# Screening of crystals of space group P-3m1 for a target maximum zone-centre phonon frequency without LO shift

The aim of this search is to identify, among 11 crystals of space group P-3m1, one whose maximum zone-centre phonon frequency without LO shift equals 301.32 cm⁻¹ to within 6.00 cm⁻¹. Each candidate was calculated individually with UPET 0.3.1 at the PET-OMAD-S level.

For all candidates, the mean atomic mass is available beforehand, as listed below.

| candidate | mean atomic mass (u) |
|---|---|
| AgPt | 151.48 |
| Ba2NiPtSe6 | 100.23 |
| Nb4W5 | 143.42 |
| ZrMo3N4 | 54.39 |
| ZnAl2Pt | 78.61 |
| Mg3As2 | 44.55 |
| Mg3Sb2 | 63.29 |
| Al2InPt | 90.97 |
| CaMg2Sb2 | 66.44 |
| GaIn2S3 | 65.92 |
| Mg3P2 | 26.97 |

The choice of the next candidate draws on earlier results for crystals of space group P-3m1, in which a higher mean atomic mass was mostly accompanied by a lower maximum zone-centre phonon frequency without LO shift.

The first calculation, for AgPt, yields a maximum zone-centre phonon frequency without LO shift of 184.76 cm⁻¹. Since the result is too low, a candidate with a lower mean atomic mass was selected, namely Nb4W5 (143.42 u), which gives 227.66 cm⁻¹. As the result falls short of the target, we turned to Ba2NiPtSe6, whose mean atomic mass is lower (100.23 u). The calculated value is 241.30 cm⁻¹. Being below the target, this result points to a lower mean atomic mass. Al2InPt, with 90.97 u, was therefore calculated next and gives 298.65 cm⁻¹. This crystal meets the requirement, and no further candidates were examined.